Goal: find among 10 films with (10-10) faces a crystal whose ionisation energy is 5.73 eV, within 0.20 eV. Each candidate was calculated separately with HSE06@PBE in GPAW 26.7.0. All calculations started from structures that had been relaxed with PBEsol.

Each candidate's band gap had been calculated earlier. These values are given below.

| candidate | crystal structure | film | band gap (eV) |
|---|---|---|---|
| Ga3SbAs2(10-10) | – | 10 Å, Sb at the surface | 0.8 |
| K2GeF6(10-10) | P-3m1 | 9.7 Å | 8.3 |
| ZnTe(10-10) | – | 7 Å, Te at the surface | 2.6 |
| ZnS(10-10) | P6_3mc | 4.4 Å | 1.8 |
| BN(10-10) | wurtzite | 4.4 Å | 5.5 |
| BaSr2O3(10-10) | P-3m1 | 12.8 Å | 1.8 |
| BeO(10-10) | wurtzite | 18.7 Å | 7.4 |
| LiIO3(10-10) | P6_3 | 9.4 Å | 5.3 |
| CaLiP(10-10) | P-62m | 18.0 Å | 1.6 |
| AlGa3In2As6(10-10) | P31m | 12.3 Å | 1.6 |

Earlier results for films with (10-10) faces showed that those with a larger band gap mostly have a higher ionisation energy. This guided the choice of candidates.

1. We started with BaSr2O3(10-10), which gave 3.72 eV.
2. This was too low, so a crystal with a larger band gap came next: LiIO3(10-10), whose band gap is 5.3 eV. It gave 7.55 eV.
3. Since the result was too high, we chose ZnTe(10-10), with a smaller band gap (2.6 eV). Its result was 5.65 eV.

So this was the crystal in question, found after three runs.